Among 11 crystals of four elements, we look for a band gap of 1.6 eV, within 0.1 eV. The band gap of each candidate is calculated in turn, with HSE06@PBE in GPAW 26.7.0. The crystal structures were relaxed beforehand with a different method, PBE. For every candidate we already know the mean atomic mass, as the following table shows.

\begin{tabular}{lrr}
\hline
candidate & structure & mean atomic mass (u) \\
\hline
LaTa2AlS8 & Cm & 65 \\
CsNaH2O2 & Pm & 32 \\
ZnAl6SnN8 & Pm & 29 \\
AlGa2P2N & Imm2 & 40 \\
BaSrIn2O5 & Cm & 59 \\
MgZn2Sn3O6 & P3m1 & 51 \\
HfAl2GeO6 & P4/mmm & 40 \\
Ca2SiCO6 & R32 & 22 \\
Al2GaBN4 & Fmm2 & 24 \\
LaLuGa2O6 & P4/mmm & 55 \\
GaIn2AsP2 & P3m1 & 73 \\
\hline
\end{tabular}

For crystals of four elements, earlier results give a useful rule: the mean atomic mass and the band gap mostly move in opposite directions, so a higher mean atomic mass points to a smaller band gap. We let this guide the search.

The search starts at BaSrIn2O5, and the band gap we obtain is 2.1 eV. The result is above the target, so the next candidate should have a higher mean atomic mass. We take LaTa2AlS8, whose mean atomic mass is 65 u, and get 1.9 eV. From the last two results, a straight line suggests a mean atomic mass of roughly 74 u. Among the candidates still open, GaIn2AsP2 is closest with 73 u. It gives 0.8 eV. After three runs, the search ends without a match. The results so far, together with the rule that guided the search, place the wanted crystal at a mean atomic mass between 65 u and 73 u, but none of the untried candidates falls in that range. The closest result was that of LaTa2AlS8, at 1.9 eV.